Finding a crystal of the required band gap among crystals of three elements

This search goes through 11 crystals of three elements one at a time, calculating the band gap with vdW-DF-cx in SIESTA, until one reaches 2.71 eV within 0.04 eV. The geometries used here come from an earlier relaxation with HSE06.

The mean atomic mass is available for all the candidates, as follows.

| candidate | structure | mean atomic mass (u) |
|---|---|---|
| ZnSiP2 | I-42d | 39 |
| SnPbO3 | I4/mcm | 75 |
| CdZnS2 | I-42d | 60 |
| ZnSnP2 | I-42d | 62 |
| SrMg2As2 | P-3m1 | 57 |
| BiFeO3 | R3c | 63 |
| Cd2SeS | I-42d | 84 |
| CaGe2O5 | C2/c | 33 |
| Mg2Cd3Te5 | I-4m2 | 102 |
| CaPb2O5 | C2/c | 67 |
| Ta3NbO10 | Cm | 57 |

Among crystals of three elements, a higher mean atomic mass has mostly gone with a smaller band gap in earlier results. The search uses this as a guide.

The calculation for Ta3NbO10, the first candidate, gives 1.86 eV. Since that is too low, CaGe2O5 is run next for its lower mean atomic mass (33 u). It gives 2.69 eV. That is the one. Two runs in all.